We search for the pressure that brings the entropy at 298 K of TiAl (P4/mmm) to 23.63 J/(K·mol of atoms), with a tolerance of 0.09 J/(K·mol of atoms). Each run uses PBEsol in Quantum ESPRESSO 7.5. The choice of settings is limited to 0, 2, 4, 6 and 8 GPa.

Starting at 0 GPa gives 24.10 J/(K·mol of atoms). The first result, taken at an end of the range, was too high. This leaves only one direction open. Running with 4 GPa gives 23.14 J/(K·mol of atoms). The last two runs define a line that meets the target near 2.0 GPa. Running at 2 GPa, the nearest setting, gives 23.60 J/(K·mol of atoms). This meets the target of 23.63 J/(K·mol of atoms) within the tolerance, and the search stops.